To identify which of 9 crystals of the Cu3Au type has a volume per atom of 16.510 Å³, within 0.600 Å³, candidates are calculated singly with SCAN in GPAW.

The table below gives the known mean atomic mass of each candidate.

| candidate | mean atomic mass (u) |
|---|---|
| ScGa3 | 63.53 |
| CaPb3 | 165.42 |
| HfAl3 | 64.86 |
| BaPb3 | 189.73 |
| SrPb3 | 177.30 |
| LaPb3 | 190.13 |
| Mg3In | 46.93 |
| ScPd3 | 91.05 |
| LiPt3 | 148.05 |

Earlier results for crystals of the Cu3Au type show that a higher mean atomic mass mostly comes with a larger volume per atom. This trend guides the choice of candidates. The calculation for BaPb3, chosen first, gives a volume per atom of 32.892 Å³. The value lies above the target, so ScGa3, whose mean atomic mass is lower at 63.53 u, is calculated next. It gives 16.864 Å³. The result agrees with the target of 16.510 Å³ within the tolerance. The search ends with this crystal.